Finding the biaxial strain in the (001) plane that gives NaLaRu2O6 (I-42m) the strain normal to the plane we want

We now use SevenNet 0.13.0 and SevenNet-0 to find out at what biaxial strain in the (001) plane the strain normal to the plane of NaLaRu2O6 (I-42m) comes to -0.93 %, allowing a tolerance of 0.20 %. Each calculation has to use one of the settings listed here: -1.6, -0.8, +0.8 and +1.6 %.

Starting at +1.6 %, we obtain -1.72 %. At the moment the value is too low. It helps to recall that a crystal that is stretched in a plane usually gets thinner across it. Following this, we choose -0.8 %, and the result is 0.90 %. If we draw a straight line through the last two results, it meets the target at roughly +0.88 %. We therefore run at +0.8 %, the closest available setting, and get -0.86 %. The result is close enough to the target value of -0.93 %, so no further runs are needed.